## Selecting from films that contain indium by electron affinity

Target: an electron affinity of 4.376 eV ± 0.020 eV, sought among 9 films that contain indium. Each candidate is a separate PBE calculation in GPAW. The candidates and their band gaps, as obtained in earlier calculations, are as follows:

```
candidate         crystal structure    film  band gap (eV)
AlInAsP(11-20)                  R3m  10.3 Å            0.9
Al2Ga2InAs5(010)                 Cm   8.2 Å            1.2
AlInP2(11-20)                   R3m  12.1 Å            1.3
Al2GaIn2As5(010)                 Cm   6.3 Å            0.5
In3AsP2(010)                   Imm2  12.8 Å            0.7
AlIn2N3(100)                 Cmc2_1  10.3 Å            0.8
Al2Ga2InSb5(100)               Imm2   6.7 Å            0.2
InSb3Te4Se2(010)                 Cm   8.4 Å            1.1
AlGaInP3(11-20)                P3m1   8.0 Å            1.5
```

Earlier work on films that contain indium suggests that their band gaps and electron affinities mostly move in opposite directions, a larger band gap going with a smaller electron affinity. That guided the selection here.

The first candidate is AlGaInP3(11-20), with an electron affinity of 3.947 eV. As the result falls short of the target, the next candidate has a smaller band gap. AlIn2N3(100) (0.8 eV) yields 4.362 eV. This crystal meets the target within the tolerance, and the search finished after two runs.